We look for a crystal with a degree of spin polarisation near the Fermi level of 28.4 % within 2.0 % among 12 crystals of space group Imm2. Each candidate gets its own LDA calculation in FLEUR. We take the crystal structures from an earlier relaxation with PBEsol.

We start from the known mean atomic mass of all candidates:

```
candidate,mean atomic mass (u)
Nb2CrCN2,46.3
TaNbCrN3,61.3
CoNi2Pt2,113.3
Ni2PdPt2,122.8
CoCu3,62.4
CoNiPt,104.2
CrW2CN2,76.6
NbCrWN3,61.8
HfTiCrN3,53.4
CoCuAg,76.8
FeCoPt,103.3
CoAg3,95.6
```

For crystals of space group Imm2, earlier results link a higher mean atomic mass mostly to a higher degree of spin polarisation near the Fermi level. We pick candidates with this in mind.

The search begins with CoAg3 and obtains 66.8 %. Since the value is too high, we choose HfTiCrN3, with a lower mean atomic mass of 53.4 u, and obtain 20.4 %. A straight line through the last two results places the target at a mean atomic mass of about 60.7 u. Among the remaining candidates, TaNbCrN3 comes nearest, with 61.3 u, and gives 29.1 %. This meets the target 28.4 %, so this crystal is the one we look for. The search ends after three runs.